The question here is which biaxial strain in the (100) plane sets the band gap of CuSnH12N2O6 (P-1) to 0.65 eV, within 0.01 eV, and we answer it with PBEsol+D3(BJ) calculations in GPAW 26.7.0. Before these calculations, the crystal structures are relaxed with r2SCAN+D3(BJ). Only the settings -3, -1.5, 0, +1.5 and +3 % are open to calculation.

At 0 %, the first run yields 0.71 eV. This lies above the target, and a single run does not show which way to go, so we make a second run at +3 %, which gives 0.76 eV.

A linear estimate from the last two runs places the target near -3.6 %. We run at -3 %, the closest setting available, and obtain 0.65 eV. With this value inside the tolerance, no further run is needed.